## Locating a target density for CsPbI3 (cubic perovskite) by varying the pressure

We seek the pressure at which CsPbI3 (cubic perovskite) attains a density of 5.339 g/cm³, within 0.040 g/cm³, using PBEsol calculations in VASP 6.6.1. Calculations are, however, available only at 0, 1, 2 and 4 GPa, so the answer must be drawn from these settings alone.

The calculation at 0 GPa returns 4.875 g/cm³. Because pressure raises the density, a value that is too low indicates which side of the range to explore. The next run, at 1 GPa, yields 5.132 g/cm³.

A straight line through the last two runs reaches the target at about 1.8 GPa. The nearest available setting is 2 GPa, which gives 5.348 g/cm³. As this is within the tolerance of the target, the search is complete, having required three runs in all.